Which of 9 crystals that contain antimony has a band gap of 1.559 eV, within 0.050 eV? The candidates were calculated one at a time with HISS+SOC in the unnamed code to answer this. Each structure entered these calculations after a prior relaxation with r2SCAN.

The following table gives the known mean atomic mass of each candidate.

| candidate | structure | mean atomic mass (u) |
|---|---|---|
| Cd2Ge2Sb3P | C2 | 95.79 |
| Mg2Ge2Sb3P | C2 | 73.77 |
| InAu6Sb | Pmm2 | 177.30 |
| Al5Sb2As3 | Imm2 | 60.32 |
| InSb | zinc blende | 118.29 |
| In5Sb2As3 | Imm2 | 104.24 |
| Sr2Ca2BiSbO | I4mm | 86.02 |
| Al7Sb3As4 | R3m | 60.99 |
| Zn2Ge2Sb3P | C2 | 84.03 |

Among crystals that contain antimony, a higher mean atomic mass has mostly gone along with a smaller band gap in earlier results, which served as a guide in this search.

1. Starting with InSb, the calculation yields 0.309 eV.
2. As the result falls short of the target, Al5Sb2As3, with a lower mean atomic mass of 60.32 u, is calculated next and gives 1.561 eV.

The value is close enough to 1.559 eV to identify this crystal as the one sought, after two runs.